For La2TiO5 (Pnma), I searched for the biaxial strain in the (001) plane that sets its effective electron mass to 2.146 mₑ, within 0.002 mₑ, using r2SCAN in VASP. I used crystal structures that had already been relaxed with PBEsol. Only the following settings could be computed: -2, -1, 0, +1 and +2 %.

The first calculation, at 0 %, comes out at 2.176 mₑ. Too high, but a single run does not show which way the value moves. A second run at −2 % gives 2.145 mₑ. This is within the tolerance, so the search is over. By interpolation between the runs, 2.146 mₑ itself lies at about −1.94 %.